Finding the right biaxial strain in the (0001) plane for a chosen volume per atom in Ti2ZnGeO6 (R3)

The goal is a volume per atom of 11.214 Å³ for Ti2ZnGeO6 (R3), give or take 0.008 Å³. The question is what biaxial strain in the (0001) plane gets there. We use PBE calculations in the unnamed code to find out. Runs were possible at a fixed set of settings only. These were -3, -2, -1 and 0 %.

The first run is at 0 %. It gives 11.374 Å³. It is known that stretching a crystal usually gives it more volume. With the value too high, the search turns to -2 %. The result there is 11.259 Å³. A linear estimate puts the target at roughly -2.8 %. We try -3 %, the nearest setting, and get 11.212 Å³. That meets the target of 11.214 Å³, so the search is over.